For ScAg (CsCl type) we search for the pressure that gives a mean nearest-neighbour distance of 2.8643 Å within 0.0040 Å. Each run is a PBEsol calculation in the unnamed plane-wave code. Calculations can be done at 0, 2.5, 5, 7.5 and 10 GPa, and at no other setting.

Starting point: 0 GPa, which gives 2.9289 Å. The current result is too high. It helps to recall that pressure usually brings the atoms closer together. Following that, we moved to 5 GPa, with a result of 2.8822 Å.

Fitting a straight line to the last two runs gives an estimate of about 6.9 GPa. We take 7.5 GPa, as close as we can get, and obtain 2.8621 Å. The result lies within the tolerance, and we stop the search at this point.